Choosing the pressure to tune the minimum direct gap of Na4Br3Cl (Pm-3m)

Question: which pressure gives Na4Br3Cl (Pm-3m) a minimum direct gap of 5.58 eV, to within 0.01 eV? Runs with Quantum ESPRESSO at the HSE06 level settle it. Structures were relaxed beforehand with PBEsol. Runs are available only at 0, 0.5, 1, 1.5 and 2 GPa.

A first calculation at 0 GPa yields 5.51 eV. Since the first run was already at an end of the range and came out too low, all remaining settings lie on one side. 1 GPa is next and gives 5.65 eV. A straight line through the last two runs reaches the target near 0.50 GPa. The nearest available setting, 0.5 GPa, gives 5.58 eV. The target, 5.58 eV, is met within tolerance, and the search ends.